The task: find among 13 crystals of 5 elements one whose volume per atom is 20.682 Å³, within 0.600 Å³. I worked through the candidates one at a time with PET-OMat-S+D3(BJ) in UPET 0.3.1. The mean atomic mass is already known for all candidates, as listed here:

```
candidate              mean atomic mass (u)
ZnBeCdHgS4 (Cm)                          64
H17C20N2ClO4 (P1)                         9
GaIn3TeSeS2 (P3m1)                       86
KPH2SO3 (Cm)                             19
Al5GaIn6Se6S6 (P31m)                     65
Al2Ga2Sb2AsP (Pm)                        68
Cs4ZrHfIBr11 (Cm)                       100
Sb4As4Te6Se5S (P-1)                      99
W3MoTeSe4S3 (Pm)                         99
Mg5Cd6HgTe6S6 (P31m)                     81
Al5Ga3Te2Se3S3 (P3m1)                    58
W3MoTe3Se4S (Pm)                        115
Bi4Sb4TeSe5S6 (Pm)                      102
```

Earlier results offer a useful hint for crystals of 5 elements. Those with a higher mean atomic mass mostly also have a larger volume per atom, so I chose with that in mind.

1. The first candidate is Al5GaIn6Se6S6, and its volume per atom comes out as 25.082 Å³.
2. The value is too high, so the next candidate has a lower mean atomic mass: ZnBeCdHgS4, at 64 u, giving 20.713 Å³.

With this, the search is over: this crystal is the one I was after.